For NbN (WC type), the thickness of a film with (11-20) faces that brings the work function to 3.873 eV within 0.010 eV was sought through calculations with PBE in CP2K 2026.2. Results can be obtained at 4.4, 7.4, 10.4 and 13.3 Å, and at no other settings.

The first run, at 10.4 Å, gave 4.109 eV.

The result exceeds the target. Since one run cannot indicate the direction, a further run was made at 7.4 Å, which yielded 4.100 eV.

The direction proved correct but the step too small, and a further run at 4.4 Å gave 3.876 eV.

This lies within the tolerance, and the search was ended after three runs.